Candidates from crystals of space group P-4m2 with a prescribed band gap

Which of 14 crystals of space group P-4m2 has a band gap of 1.01 eV within 0.08 eV? To answer this, candidates were calculated one after another using HSE06 as implemented in PySCF. Structural relaxation had been carried out with PBE before the present calculations.

The candidates and their known mean atomic mass are as follows.

<table>
<tr><th>candidate</th><th>mean atomic mass (u)</th></tr>
<tr><td>AlGaIn2As4</td><td>78.3</td></tr>
<tr><td>GaInAs2</td><td>83.6</td></tr>
<tr><td>SiSnC2</td><td>42.7</td></tr>
<tr><td>Si7C</td><td>26.1</td></tr>
<tr><td>AlBN2</td><td>16.5</td></tr>
<tr><td>AlInBi2</td><td>139.9</td></tr>
<tr><td>AlGaIn2Sb4</td><td>101.7</td></tr>
<tr><td>Si2GeSn</td><td>61.9</td></tr>
<tr><td>Hg2SeS</td><td>128.1</td></tr>
<tr><td>Hg2TeSe</td><td>151.9</td></tr>
<tr><td>In2PN</td><td>68.7</td></tr>
<tr><td>GaInSb2</td><td>107.0</td></tr>
<tr><td>B2SbP</td><td>43.6</td></tr>
<tr><td>AlGaIn2P4</td><td>56.3</td></tr>
</table>

Previous results for crystals of space group P-4m2 show a general tendency for the band gap to be smaller when the mean atomic mass is higher, and candidates were chosen with this in mind. The first calculation, for Hg2TeSe, yields a band gap of 0.00 eV. Being below the target, this result points to a lower mean atomic mass. GaInSb2, with 107.0 u, was therefore calculated next and gives 0.00 eV. This is too low, so a crystal with a lower mean atomic mass was chosen next: In2PN, with a mean atomic mass of 68.7 u. It gives 0.00 eV. As the result falls short of the target, we turned to Si7C, whose mean atomic mass is lower (26.1 u). The calculated value is 0.44 eV. The result is under the target, so we moved to AlBN2, a crystal with a lower mean atomic mass (16.5 u). Its value is 4.39 eV. The search ended without success. Judging from the values already computed and from the rule by which candidates were chosen, a suitable crystal would have its mean atomic mass in the range 16.5 u to 26.1 u. No remaining candidate meets this condition. Of those calculated, Si7C came closest, at 0.44 eV.